The task is to find, among 14 crystals of space group I-42m, a crystal with a formation energy of -2.2747 eV/atom. The tolerance is 0.1000 eV/atom. The calculations use r2SCAN in VASP, one candidate at a time. For each candidate, earlier calculations provide the mean nearest-neighbour distance. The table collects these values.

```
candidate   mean nearest-neighbour distance (Å)
ZrTi2GeO8                                1.8672
SrCaNb2O6                                2.1338
In4AsP3                                  2.5675
BaSrZr2O6                                2.2244
Cu2HgSiSe4                               2.3817
HfSn3O8                                  2.0159
CdAg2GeTe4                               2.6929
Cu2HgSiS4                                2.2386
ZnAg2SiS4                                2.2693
Cu2HgSnS4                                2.3578
Na2SrPbS4                                2.6283
Cu2HgGeS4                                2.3043
In4GeSb2Te                               2.7180
Al3GaSe4                                 2.5569
```

Within crystals of space group I-42m, crystals with a larger mean nearest-neighbour distance mostly show a higher formation energy. This comes from earlier results. It guides which candidate we try.

1. First, ZnAg2SiS4 is calculated. Its formation energy is -0.5873 eV/atom.
2. The result is too high. The search moves to a smaller mean nearest-neighbour distance. The next candidate is ZrTi2GeO8, at 1.8672 Å. It yields -3.0470 eV/atom.
3. By a straight line through the last two results, the target lies near a mean nearest-neighbour distance of 1.9935 Å. We take HfSn3O8, whose mean nearest-neighbour distance of 2.0159 Å is closest among those left. It gives -2.2712 eV/atom.

This crystal meets the target within the tolerance. No further candidates are needed.